The aim is to find the strain along [111] under uniaxial stress that brings the band gap of AlSb (zinc blende) to 1.893 eV, within 0.006 eV. This is done by a sequence of calculations with GLLB-SC in GPAW. The geometries had been obtained in advance by relaxation with PBEsol. The settings open to calculation are restricted to 0, +0.75, +1.5 and +2.25 %.

A first calculation is made at 0 %, giving 2.025 eV. The first run was made at the outermost setting available, and the value it gave lies above the target. Only settings on one side therefore remain, and the next run is made at +1.5 %, which gives 1.948 eV. A linear estimate from the last two runs places the target at about +2.57 %. The run is therefore made at +2.25 %, the nearest available setting, and yields 1.895 eV. This value lies within the tolerance of the target, so the search is concluded after three runs.